Target: Young's modulus equal to 216 GPa within 8 GPa, among 14 crystals of space group Pmm2. Method MACE-MPA-0+D3(BJ), code MACE 0.3.16, one candidate per run.

Earlier calculations give the following volumes per atom for the candidates:

```
candidate,volume per atom (Å³)
Al2Ga4Sb3P3,24.027
Al4As3P,22.057
La2HSe2I,27.549
SiGe3Sn4O16,10.758
Cd4Hg4Te6SeS,33.106
BaSn2PbO6,14.219
TaNb3N4,10.758
KLaZr2O6,14.466
KLaHf2O6,13.868
BeCd2HgSe4,25.330
BaHf2PbO6,14.520
MgZnI2Br2,33.034
MgSn5O6,17.921
Al3In3Sb5As,30.533
```

Previous results for crystals of space group Pmm2 say that a larger volume per atom mostly means a lower Young's modulus, at least within this group. The search relies on that.

Al2Ga4Sb3P3 first: 88 GPa.

The result is too low. BaHf2PbO6, whose volume per atom is 14.520 Å³ and so smaller, gives 215 GPa.

That is close enough to 216 GPa to be within the tolerance, so this crystal is the one sought.